## Ga3AlAs4 (Pm): finding the biaxial strain in the (001) plane that gives the wanted band gap

This report tracks a search: we vary the biaxial strain in the (001) plane for Ga3AlAs4 (Pm) until its band gap reaches 0.727 eV within 0.020 eV, calculating with BLYP+D3 in SIESTA. A relaxation with PBEsol provides the crystal structures for these calculations. We restrict the search to -2, -1, 0, +1 and +2 %, since the setup allows runs at these settings only.

The first result is 0.653 eV, at 0 %.
This is too low, and one run does not show which way to go, so we make a second run at -2 %. It gives 0.761 eV.
The last two runs define a straight line that meets the target at roughly -1.4 %. We take -1 %, the nearest available setting, and obtain 0.721 eV.
That meets the tolerance, and the search for 0.727 eV ends here.

We list the runs from this report in the table below, keeping the order in which they were made.

| strain (%) | band gap (eV) |
|---|---|
| 0 | 0.653 |
| -2 | 0.761 |
| -1 | 0.721 |